### Finding the biaxial strain in the (001) plane that gives GeO2 (rutile) the wanted Poisson's ratio

The question addressed here is at which biaxial strain in the (001) plane the Poisson's ratio of GeO2 (rutile) reaches 0.2577, within 0.0009, and calculations with Quantum ESPRESSO 7.5 at the PBEsol level are used to answer it. Because runs can be performed only at -0.5, 0, +0.5 and +1 %, the discussion that follows is confined to these settings.

The first run, at +0.5 %, gives 0.2503. This value is too low, and since a single run cannot show which direction to take, a second run is made at +1 %, giving 0.2444. A linear estimate based on the two latest runs gives roughly -0.13 %, and the calculation at the closest available setting, 0 %, returns 0.2577. As this result falls within the tolerance around the target of 0.2577, the search stopped at this point.